The question in this section is which of 8 crystals of space group Fm-3m that contain vanadium has a bulk modulus of 167.2 GPa, to within 4.0 GPa. The bulk modulus was calculated one candidate at a time with PET-OMAD-S in UPET.

The following table shows the formation energy of each candidate, which was obtained in earlier calculations.

| candidate | formation energy (eV/atom) |
|---|---|
| TaV3 | 0.0401 |
| NbVIr6 | -0.5280 |
| VW3 | -0.0740 |
| V3Mo | -0.0794 |
| V3W | -0.0513 |
| Ta3V | 0.0441 |
| VMo3 | -0.1000 |
| Nb3V | 0.0468 |

For crystals of space group Fm-3m that contain vanadium, earlier results suggest that a higher formation energy usually goes with a lower bulk modulus. This trend helped to decide which candidate to try next.

I began with VMo3, which gives 240.5 GPa.

Since the result is too high, I moved to Nb3V, whose formation energy is higher at 0.0468 eV/atom, and this gives 148.3 GPa.

Based on a straight line through the last two results, the formation energy needed is about 0.0167 eV/atom. The closest remaining candidate is TaV3 (0.0401 eV/atom), giving 165.1 GPa.

The result is within the tolerance of the target, which means this is the crystal being looked for. The search took three runs.